The question was at which biaxial strain in the (0001) plane Ge11C (P3m1) would have a volume per atom of 21.131 Å³, to within 0.040 Å³. Calculations with r2SCAN in GPAW were used to answer it. The only settings at which runs could be carried out were -0.8, 0, +0.8 and +1.6 %.

At +1.6 %, the first calculation gave 21.676 Å³. At this point the value was too high. From physics, stretching a crystal usually gives it more volume. Following this, 0 % was run next and gave 21.117 Å³. This was within the tolerance of the target, so the search ended. Interpolating between the runs, exactly 21.131 Å³ would have been reached at about +0.040 %.